This entry records a search for the pressure at which ZrCdAu6Se6 (R3) attains a mean nearest-neighbour distance of 2.6003 Å to within 0.0040 Å, using PBEsol in GPAW. Calculations for this entry are available only at 0, 2, 4 and 6 GPa.

The search begins at 0 GPa, where the result is 2.5311 Å. The opening run sat at the end of the available range and fell short of the target. Only one direction is left to try, so 4 GPa follows, with a result of 2.5920 Å. That moved toward the target without reaching it. Going further, to 6 GPa, gives 2.6028 Å. With this the result falls inside the tolerance, so no further runs are needed.